At which biaxial strain in the (001) plane does the volume per atom of MnFe2Ni7Pd2 (Pmm2) reach 11.768 Å³, give or take 0.030 Å³? Calculations with MACE-MPA-0 in MACE can answer that. The choice is limited to the settings that can actually be calculated, namely -3, -1.5, 0, +1.5 and +3 %.

A first calculation at 0 % yields 12.127 Å³. Physics gives a clear hint here, since stretching a crystal usually gives it more volume. As the value so far is too high, the next step is -1.5 %, which yields 11.956 Å³. On a straight line through the last two points, the target sits at about -3.1 %. The closest setting available is -3 %, with a result of 11.784 Å³. This is close enough to the target of 11.768 Å³, and the search stops.